Target: a minimum direct gap of 3.216 eV, within 0.080 eV, among 8 crystals of four elements. Candidates are calculated one at a time with mBJ in VASP. All crystal structures come from a prior relaxation with PBEsol.

Candidates and their known mean atomic mass:

\begin{tabular}{lr}
\hline
candidate & mean atomic mass (u) \\
\hline
CaTi2PbO6 (Pmm2) & 43.9 \\
YScAlN3 (Imm2) & 33.8 \\
TiCd2SnO6 (R3) & 48.7 \\
Ti2SnPb3O9 (P4/mmm) & 65.3 \\
NaTi2BiO6 (P4mm) & 42.4 \\
GaIn2AsP2 (Imm2) & 72.7 \\
Ge6Te2Se3S (Pm) & 80.0 \\
SrCaTi2O6 (Pmm2) & 31.9 \\
\hline
\end{tabular}

Guide for the choice: in earlier results on crystals of four elements, those with a higher mean atomic mass mostly had a smaller minimum direct gap.

First candidate: YScAlN3. Its minimum direct gap is 2.025 eV. The value is too low. SrCaTi2O6, with a lower mean atomic mass of 31.9 u, comes next and gives 3.245 eV. This is the crystal that was sought. The search ends.